Target: a uniaxial stress of −1.5 GPa ± 0.1 GPa for SiTe2 (CdI2 type). Setting varied: strain along [11-20] under uniaxial stress. Method: rVV10, run in the unnamed plane-wave code. Only the settings -3, -1.5, +1.5 and +3 % are available for runs.

The search starts at +3 %, which gives 0.9 GPa. So far the value is too high, and more stretching needs more tensile stress. Hence the next run uses +1.5 %. Result: 0.6 GPa. The last step went the right way but not far enough. The next run, at −3 %, gives −1.5 GPa. This matches the target of −1.5 GPa within the tolerance, so the search ends after three runs.